Pressure needed to reach a target density in Ag2S (antifluorite)

Using PBE in the unnamed code, we determine at which pressure the density of Ag2S (antifluorite) comes to 10.05 g/cm³, within 0.20 g/cm³. The runs were limited to -2, -1, 0, 3, 7, 15, 30, 50, 75 and 100 GPa, and any answer has to be chosen from among these settings.

The search starts at 50 GPa, and the value there is 9.43 g/cm³. The value so far is too low. Since pressure raises the density, the next setting to try is 75 GPa, which gives 10.17 g/cm³. This meets the target within the tolerance, and the search stops after two runs. An interpolation between the runs puts the exact value of 10.05 g/cm³ at about 70.95 GPa.